To identify a crystal with an ionisation energy of 4.657 eV (tolerance 0.040 eV) among 13 films with (11-20) faces, PBE calculations were run in GPAW for one candidate at a time. Earlier calculations had given the band gap of every candidate. These values are collected in the following table.

| candidate | crystal structure | film | band gap (eV) |
|---|---|---|---|
| AlBAs2(11-20) | R3m | 16.7 Å | 0.3 |
| Si2GeSn(11-20) | R3m | 4.1 Å, H-capped | 1.9 |
| GaP(11-20) | wurtzite | 3.9 Å | 2.0 |
| Ge2SnTeSe2(11-20) | P3m1 | 4.1 Å | 1.0 |
| Na3I2Cl(11-20) | P-3m1 | 8.8 Å | 3.4 |
| Mg2ZnCdO4(11-20) | P3m1 | 5.0 Å | 1.8 |
| HgZnTe2(11-20) | P3m1 | 6.8 Å | 1.5 |
| SiC(11-20) | P-6m2 | 6.2 Å | 0.8 |
| CdTe(11-20) | wurtzite | 4.7 Å | 2.2 |
| MnCdTe2(11-20) | R3m | 6.9 Å | 0.3 |
| CuAgCl2(11-20) | P3m1 | 3.9 Å | 1.4 |
| AlGa2SbP2(11-20) | P3m1 | 6.1 Å | 0.3 |
| KIn2AgSe2(11-20) | P-3m1 | 8.1 Å | 0.6 |

Among films with (11-20) faces, earlier results showed that the ionisation energy was mostly higher where the band gap was larger, and candidates were chosen accordingly.

The search began with Na3I2Cl(11-20), which gave 5.811 eV. As the last result was too high, the search moved to a smaller band gap and took HgZnTe2(11-20) (1.5 eV), giving 5.355 eV. Since the value exceeded the target, the next candidate had a smaller band gap. This was AlBAs2(11-20) (0.3 eV), which gave 4.654 eV. This value agreed with the target of 4.657 eV within the tolerance, and the crystal was taken as the one sought.